For a set of 11 crystals of space group P-4m2 that contain oxygen, the task is to find one with a mean nearest-neighbour distance of 2.11 Å, within 0.02 Å. Candidates are calculated one by one with LDA in CP2K.

Below, the table lists the mean atomic mass of each candidate, which is already known.

\begin{tabular}{lr}
\hline
candidate & mean atomic mass (u) \\
\hline
ZrTiO4 & 34 \\
Ti3SiO8 & 25 \\
ZrTi3O8 & 30 \\
TiSi2SnO8 & 29 \\
Zn3CdO4 & 47 \\
ZrSO & 46 \\
ZnCuO2 & 40 \\
MgZnO2 & 30 \\
CaZnO2 & 34 \\
Pb2SO & 116 \\
Si2GeSnO8 & 31 \\
\hline
\end{tabular}

Among crystals of space group P-4m2 that contain oxygen, a higher mean atomic mass has mostly come with a larger mean nearest-neighbour distance in earlier results. The search used this to decide which candidate to try. The first candidate is TiSi2SnO8, and its mean nearest-neighbour distance comes out as 1.64 Å. This is too low, so a crystal with a higher mean atomic mass is next: Zn3CdO4, whose mean atomic mass is 47 u. It gives 1.98 Å. Since the value is too low, the next candidate is Pb2SO, with a higher mean atomic mass of 116 u. Its result is 2.57 Å. To reach the target of 2.11 Å, the search rule and the values obtained so far call for a mean atomic mass in the range 47 u to 116 u. The untried candidates all lie outside this range, and for this reason no further runs were made. The best result remains that of Zn3CdO4, 1.98 Å.